Worked exercise: from a list of 8 crystals that contain aluminium, identify one with a density of states near the Fermi level of 0.53 states/eV per atom, give or take 0.01 states/eV per atom. The calculations use r2SCAN+rVV10 in VASP and are done one by one. The crystal structures had been relaxed beforehand with PBE.

For every candidate the mean atomic mass is known beforehand, as listed here.

```
candidate           mean atomic mass (u)
Al3Sb2P (I4/mmm)                      59
Mn2Al2GaPb (P4mm)                     73
AlNi4Si (P-6m2)                       48
AlCu (NiAs type)                      45
Al4Ni3 (C2/m)                         41
NbAlAgRu (F-43m)                      82
AlGaAsN (Pmm2)                        46
Al3Ni (Cu3Au type)                    35
```

In earlier results for crystals that contain aluminium, those with a higher mean atomic mass have mostly had a higher density of states near the Fermi level, so we choose candidates with this in mind.

Take AlGaAsN first. Its calculated density of states near the Fermi level is 0.13 states/eV per atom.

That is too low, so we turn to a crystal with a higher mean atomic mass: Mn2Al2GaPb, whose mean atomic mass is 73 u. It gives 0.53 states/eV per atom.

So this is the crystal we were seeking, and no further candidates need be examined.